Screening crystals of three elements for a target minimum direct gap

Among 12 crystals of three elements, I am looking for one with a minimum direct gap of 2.07 eV, within 0.03 eV. I calculate the minimum direct gap one candidate at a time with LDA in Quantum ESPRESSO. The crystal structures used here had already been relaxed with PBE+D3(BJ) before I ran these calculations. Here is the mean atomic mass of every candidate, known in advance.

| candidate | structure | mean atomic mass (u) |
|---|---|---|
| WSeS | P3m1 | 98.29 |
| Bi2Te2Se | R3m | 150.43 |
| ScTaCl8 | P2 | 50.95 |
| WMoO4 | Cm | 57.30 |
| Mo2TeS3 | Imm2 | 69.28 |
| Ga2SeS | P-3m1 | 62.62 |
| MoTeS | P6_3mc | 85.20 |
| MoTeSe | Cm | 100.84 |
| Mo2SeS3 | P2_1/m | 61.18 |
| SnSeS | P2/m | 76.58 |
| Au2WS4 | P-42m | 100.86 |
| Zr2SeS3 | P3m1 | 59.60 |

To choose the next candidate, I relied on earlier results for crystals of three elements: in these, a higher mean atomic mass mostly comes with a smaller minimum direct gap.

1. I started with MoTeS. Its minimum direct gap comes out as 1.26 eV.
2. The value is below the target. I therefore chose ScTaCl8, with its lower mean atomic mass of 50.95 u, and got 2.07 eV.

This is the crystal I was looking for, so the search ends after two runs.